I am searching 11 crystals that contain oxygen for a band gap of 6.38 eV, within 0.20 eV, calculating one candidate at a time with r2SCAN in the unnamed code.

The table below gives the mean atomic mass of each candidate, which I already had.

\begin{tabular}{lrr}
\hline
candidate & structure & mean atomic mass (u) \\
\hline
B2O3 & Cmc2\_1 & 13.9 \\
PbO2 & I-42d & 79.7 \\
Sr2TaNO3 & Immm & 59.7 \\
CoO & I4/mmm & 37.5 \\
Ta2O5 & Pbam & 63.1 \\
MgO & C2/m & 20.2 \\
BaO & rock salt & 76.7 \\
HfO2 & rutile & 70.2 \\
Sr2TeO & P4/mmm & 79.7 \\
SiO2 & P4\_32\_12 & 20.0 \\
WO & NiAs type & 99.9 \\
\hline
\end{tabular}

Earlier results for crystals that contain oxygen show that those with a higher mean atomic mass mostly have a smaller band gap. I use this to choose the next candidate.

For Sr2TeO, the first candidate, the result is 1.84 eV.

Too low. I moved to CoO, whose mean atomic mass is lower (37.5 u), and got 0.34 eV.

I expected CoO to come closer, but it moved away. The mean atomic mass does not tell the whole story. To bring the value up I chose B2O3, whose mean atomic mass of 13.9 u is lower. Its result is 9.36 eV.

Linear estimate: mean atomic mass about 21.7 u. Nearest remaining: MgO, 20.2 u. Result: 5.41 eV.

By a straight line through the last two points, the target lies at a mean atomic mass of about 18.7 u. Of the candidates left, SiO2 is closest with 20.0 u. It gives 6.36 eV.

Close enough to 6.38 eV. This is the one.